Which biaxial strain in the (001) plane gives Ge2SiN4 (I-42d) a volume per atom of 10.59 Å³? The tolerance is 0.02 Å³. Runs with PBEsol in VASP settle this. The permitted settings are -3.6, -2.4, -1.2 and 0 %. Runs at other settings are not possible.

The search starts at 0 %. The value there is 10.70 Å³. It is known that stretching a crystal usually gives it more volume. The value reached so far is too high. The next run therefore uses -2.4 %. Its result is 10.47 Å³. A linear estimate from the last two runs puts the target near -1.1 %. The run is made at -1.2 %, the closest setting. The result is 10.59 Å³. This is close enough to the target. No further runs are needed.